**Search among crystals of two elements for a specified volume per atom**

This section searches 12 crystals of two elements for one with a volume per atom of 7.7 Å³ within 0.9 Å³. Each candidate's volume per atom is calculated in turn with PBE, using VASP 6.6.1. The table below lists the known mean atomic mass of each candidate.

| candidate | mean atomic mass (u) |
|---|---|
| ZrAl2 (P1) | 48 |
| NaBe2 (rutile) | 14 |
| NaF (P3_212) | 21 |
| SiTe2 (fluorite) | 94 |
| Sb3Se (Pm-3n) | 111 |
| MgRe (CsCl type) | 105 |
| PbTe (zinc blende) | 167 |
| Ti2B3 (P-3m1) | 26 |
| B3C (I4/mmm) | 11 |
| NaTe2 (P4/mmm) | 93 |
| Y3Rh (Cu3Au type) | 92 |
| Tl3O2 (R-3c) | 129 |

Earlier results for crystals of two elements show that those with a higher mean atomic mass mostly have a larger volume per atom, and this guides the choice of candidates.

1. ZrAl2 is taken first, and its volume per atom is 18.7 Å³.
2. Since the result is above the target, B3C is chosen next for its lower mean atomic mass of 11 u. Its result is 7.5 Å³.

The result is within tolerance of the target, which identifies this as the crystal sought.